Adjusting biaxial strain in the (001) plane to obtain a given minimum direct gap for BaSrZr2O6 (P4/mmm)

Calculations with r2SCAN, run in VASP, are used to locate the biaxial strain in the (001) plane at which the minimum direct gap of BaSrZr2O6 (P4/mmm) comes to 3.98 eV, with a tolerance of 0.01 eV. Calculations are available at 0, +1.2, +2.4 and +3.6 % and at no other settings.

The search opens with a run at +3.6 %, which gives 3.80 eV.

Too low a value from the first run, made at the end of the available range, leaves only one direction open. The next run therefore uses +1.2 % and gives 3.98 eV. Here the result agrees with the target of 3.98 eV to within the tolerance, and the search closes after two runs.